Which of 13 films with (100) faces that contain silicon has a work function of 4.98 eV, within 0.03 eV? To find out, I calculated the work function with PBEsol in GPAW 26.7.0 for one candidate after another. Each candidate's mean nearest-neighbour distance is known from earlier calculations and is given in the following table.

```
candidate,crystal structure,film,mean nearest-neighbour distance (Å)
Ru2SiGe(100),P2_1,14.3 Å,2.4252
HfTiSi2Ge2(100),C2,8.7 Å,2.5665
NiSi(100),Pmmn,7.4 Å,2.2997
TiNbSi3Ge(100),C2,6.3 Å,2.5635
Ni2SiGe(100),Pmn2_1,10.1 Å,2.2803
NiSi2P3(100),Imm2,10.5 Å,2.2173
WSiGe(100),C2/m,4.0 Å,2.5405
Si5Ge4C(100),Imm2,7.5 Å,2.1860
Ti2Ga3Si3(100),–,"8 Å, Si at the surface",2.6057
ZrTiSi2(100),Pmn2_1,5.5 Å,2.4870
SiGe2C(100),Pmn2_1,6.2 Å,2.0187
Ir2RuSi6(100),I4/mmm,3.9 Å,2.3712
PtSi(100),–,"11 Å, Si at the surface",2.3963
```

Among films with (100) faces that contain silicon, the earlier calculations mostly pair a larger mean nearest-neighbour distance with a smaller work function. I applied this rule only to films with (100) faces that contain silicon when choosing the next candidate.

The first candidate was Ir2RuSi6(100). Its work function came out as 4.76 eV.

That is too low, so I moved to a crystal with a smaller mean nearest-neighbour distance: NiSi(100), at 2.2997 Å. It gave 4.96 eV.

That matches the target of 4.98 eV within the tolerance, which makes this crystal the one sought. The search took two runs.